The aim was to find the share of Ni replaced by Pt at which the volume per atom of Ni6Si5Ge (Pm) reached 14.10 Å³, within 0.20 Å³. Calculations with PBE in the unnamed code were used to answer this. The workflow allowed runs at 0, 33.3, 66.7, 83.3 and 100 % and at no other settings.

A first calculation was made at 100 %. The result was 15.10 Å³. A value that was too high came from the first run, which had used the setting at the end of the range. The search therefore continued with 83.3 % on the only side left, and this run gave 14.63 Å³. The last two runs, joined by a straight line, pointed to about 64 %. At 66.7 %, the closest available setting, the result was 14.16 Å³. With the result within the tolerance around the target of 14.10 Å³, the search was complete after three runs.